In this example we search 11 crystals of space group P-62m that contain nitrogen for a density of 12.60 g/cm³, allowing 0.09 g/cm³, and we calculate the density of one candidate at a time with SevenNet-l3i5 in SevenNet.

For each candidate the mean atomic mass is already known, as the following table shows.

\begin{tabular}{lr}
\hline
candidate & mean atomic mass (u) \\
\hline
HfTa5N6 & 97.27 \\
TaN & 97.48 \\
Ta2NbN3 & 82.80 \\
Ti2Ta4C3N3 & 74.80 \\
Ta5NbN6 & 90.14 \\
Ta4V2C3N3 & 75.31 \\
Ta4Ru2C3N3 & 83.67 \\
Cr2MoN3 & 40.33 \\
W6P5N & 105.99 \\
Ta5VN6 & 86.64 \\
Ta4Nb2C3N3 & 82.31 \\
\hline
\end{tabular}

Among crystals of space group P-62m that contain nitrogen, a higher mean atomic mass has mostly gone together with a higher density in earlier results. We use this trend to decide which candidate to try next.

Beginning with Ti2Ta4C3N3, we find a density of 11.32 g/cm³. Since the value is too low, the search turns to a higher mean atomic mass, choosing Ta5VN6 (86.64 u). It gives 12.70 g/cm³. By a linear estimate from the last two results, the target should lie at a mean atomic mass of about 85.78 u. The candidate left that comes nearest is Ta4Ru2C3N3, with 83.67 u, and its result is 12.59 g/cm³. This crystal thus meets the target of 12.60 g/cm³ within the tolerance, and the search is complete after three runs.